The strain along [001] under uniaxial stress at which the density of TaRuPb2O6 (P4/mmm) equals 10.379 g/cm³ within 0.009 g/cm³ is sought. Calculations are carried out with PBEsol in VASP. No setting other than -1, 0, +1 and +2 % can be used in a run.

The initial setting is +2 %, for which the calculation gives 10.201 g/cm³. The value obtained so far is too low. Since stretching a crystal usually lowers its density, the next run is made with 0 %, which gives 10.323 g/cm³.

From a linear estimate based on the last two results, the target is expected near -0.9 %. The closest setting that can be used is -1 %, where 10.383 g/cm³ is obtained. This result is accepted as within the tolerance, and the search is concluded.